This part of the data set records a search for the share of Hf replaced by Zr that brings the band gap of HfO2 (Pca2_1) to 4.105 eV, to within 0.020 eV, using calculations with PBEsol in the unnamed plane-wave code. Because runs are possible only at 0, 25, 50, 75 and 100 %, any setting outside this list lies beyond what the data set can address.

At 50 %, the starting point, the calculation yields 3.929 eV.
Because the value falls short of the target and the right direction cannot be told from a single run, a second run is placed at 75 %, with the result 3.893 eV.
Since the previous step led away from the target, the setting is changed the other way, to 0 %, where the value is 4.339 eV.
The target now lies between the results at 0 % and 50 %, so the next run is at 25 %, between the two, and gives 4.093 eV.
The result falls within the tolerance around the target 4.105 eV, which ended the search after four runs.
By interpolation between the calculated points, the value would be exactly 4.105 eV at about 23.8 %.